## Which pressure gives YOF (R-3m) the band gap I want

To find the pressure at which the band gap of YOF (R-3m) comes to 5.120 eV, give or take 0.005 eV, I did a series of PBE runs in ABINIT 10.8.3. All structures come from an earlier relaxation with PBEsol. I have 0, 2.5, 5 and 10 GPa to choose from when setting up runs, and nothing in between.

At 0 GPa the result is 5.071 eV. Since the starting setting was already an extreme one and the result was too low, I could only move in one direction. The next run, with 5 GPa, gives 5.123 eV. This lies within the tolerance, which ends the search after two runs.